For LaH2 (fluorite), we need the biaxial strain in the (001) plane at which its c-axis phonon-limited resistivity at 300 K comes to 16.5 μΩ cm within 0.1 μΩ cm. We find it with PBEsol runs in the unnamed code. We can run at -1, -0.5, +0.5 and +1 % only.

The first run, at -1 %, gives 16.9 μΩ cm. Because the first run already sat at one end of the range and came out too high, the search can only move to one side. With -0.5 %, the result is 16.5 μΩ cm. The target of 16.5 μΩ cm is thus met within the tolerance after two runs.